Locating a specified electron affinity among films with (110) faces

Target: an electron affinity of 4.3 eV, within 0.1 eV, among 9 films with (110) faces. Each candidate is calculated with RPBE in VASP 6.6.1, one after the other. The crystal structures were relaxed beforehand with a different method, PBEsol. Values of the band gap, known from earlier calculations, are available for every candidate:

```json
[
  {"candidate": "ZrHfO4(110)", "crystal structure": "I4_1/a", "film": "3.6 Å", "band gap (eV)": 3.73},
  {"candidate": "Pb5Se4S(110)", "crystal structure": "I4/mmm", "film": "12.1 Å", "band gap (eV)": 1.00},
  {"candidate": "BN(110)", "crystal structure": "zinc blende", "film": "7.6 Å", "band gap (eV)": 2.50},
  {"candidate": "Cd3Te2Se(110)", "crystal structure": "–", "film": "14 Å, Se at the surface", "band gap (eV)": 1.17},
  {"candidate": "SnO2(110)", "crystal structure": "rutile", "film": "10.1 Å", "band gap (eV)": 0.86},
  {"candidate": "Ge2N2O(110)", "crystal structure": "Cmc2_1", "film": "19.7 Å", "band gap (eV)": 2.15},
  {"candidate": "PbCl2(110)", "crystal structure": "fluorite", "film": "7.3 Å", "band gap (eV)": 3.23},
  {"candidate": "CdTe(110)", "crystal structure": "–", "film": "14 Å, Te at the surface", "band gap (eV)": 1.40},
  {"candidate": "AlAs(110)", "crystal structure": "zinc blende", "film": "18.1 Å", "band gap (eV)": 0.97}
]
```

Among films with (110) faces, a larger band gap mostly goes with a smaller electron affinity, according to earlier results. This guides the choice of candidates.

1. The search starts with Pb5Se4S(110), which gives 3.2 eV.
2. To raise the result, the search moves to a smaller band gap, choosing SnO2(110) (0.86 eV). Its result is 6.2 eV.
3. Too high. The next candidate, AlAs(110), has a larger band gap of 0.97 eV and gives 4.3 eV.

This crystal meets the target of 4.3 eV, found after three runs.